## The in-plane stress of BiSb6AsSe12 (Pm) as a function of the biaxial strain in the (001) plane

The question is at which biaxial strain in the (001) plane the in-plane stress of BiSb6AsSe12 (Pm) reaches −0.5 GPa, to within 0.1 GPa. Calculations with VASP at the PBE+D3(BJ) level are used to answer it. Calculations are, however, available only at -1, -0.5, +0.5 and +1 %, so the answer must be drawn from these settings alone.

At −1 %, the calculation yields −0.9 GPa. +0.5 % is the setting taken next. The reasoning is straightforward: the value is at present too low, and more stretching needs more tensile stress. At +0.5 % the calculation gives 0.4 GPa. Drawing a straight line through the two most recent results, one expects the target at roughly −0.54 %. At −0.5 %, the nearest available setting, the value is −0.5 GPa. This falls within the tolerance, and the search concludes after three runs.